### A search over point defects in crystals that contain nitrogen for a target maximum gap near the Fermi level

The goal is a maximum gap near the Fermi level of 1.1 eV, within 0.1 eV. The candidates are 11 point defects in crystals that contain nitrogen. We compute them one by one using PBEsol in VASP. From earlier calculations, we already know the distance to the site's neighbours of each candidate. Here they are.

\begin{tabular}{lrrr}
\hline
candidate & crystal structure & defect & mean distance to neighbours (Å) \\
\hline
AlB2N3 & I-4m2 & Si-doped, cell of 30 atoms & 1.7509 \\
Sc3In2N5 & C2/m & Pb-doped, cell of 30 atoms & 2.3914 \\
YSc3Al2N6 & Pmm2 & 16.7\% O & 2.2363 \\
Mg2SiGeN4 & Pc & O-doped, cell of 32 atoms & 2.0027 \\
Y3Sc2InN6 & P2/m & Mg-doped, cell of 24 atoms & 2.3882 \\
Si5GeN8 & I-4 & Ce-doped, cell of 28 atoms & 2.1952 \\
NbNO & P2\_1/c & 25\% C & 2.1453 \\
TiNF & I4\_1md & Nb-doped, cell of 30 atoms & 1.9776 \\
Li5NCl2 & R-3m & C-doped, cell of 32 atoms & 2.1299 \\
AlGa2N3 & P3m1 & S-doped, +4.5\% biaxial strain in the (0001) plane, cell of 24 atoms & 2.3063 \\
Si3Ge3N8 & Pm & S-doped, cell of 28 atoms & 2.1866 \\
\hline
\end{tabular}

Among point defects in crystals that contain nitrogen, earlier results link the two properties. A larger distance to the site's neighbours mostly comes with a smaller maximum gap near the Fermi level. That guides the next choice. We calculate Nb-doped TiNF first and get 1.7 eV. The value is above the target. Next comes a crystal with a larger distance to the site's neighbours: C-doped Li5NCl2, at 2.1299 Å. Its result is 1.1 eV. This is close enough to 1.1 eV. So this crystal is the one we wanted.